Target: an effective hole mass of 1.48 mₑ, within 0.04 mₑ, among 8 crystals that contain nitrogen. Each candidate is calculated in turn with LAK in VASP. The table below lists the band gap of each candidate, taken from earlier calculations.

<table>
<tr><th>candidate</th><th>structure</th><th>band gap (eV)</th></tr>
<tr><td>Al2In3BN6</td><td>P3m1</td><td>1.2</td></tr>
<tr><td>Ga3B2N5</td><td>I-4m2</td><td>3.6</td></tr>
<tr><td>ZnGa2SnN4</td><td>Pm</td><td>0.8</td></tr>
<tr><td>ScBN2</td><td>P3m1</td><td>2.6</td></tr>
<tr><td>Sc2ZnSnN4</td><td>Pm</td><td>1.4</td></tr>
<tr><td>YScAlN3</td><td>P3m1</td><td>1.0</td></tr>
<tr><td>YAlN2</td><td>P4/mmm</td><td>0.9</td></tr>
<tr><td>Al2Ga3InN6</td><td>P31m</td><td>2.8</td></tr>
</table>

Among crystals that contain nitrogen, a larger band gap has mostly gone with a larger effective hole mass in earlier results, and the search uses this as a guide. YScAlN3 was calculated first and gives 0.44 mₑ. That is too low, so a crystal with a larger band gap is next: ScBN2, with a band gap of 2.6 eV. It gives 1.46 mₑ. Since this crystal fits, the search stops after two runs.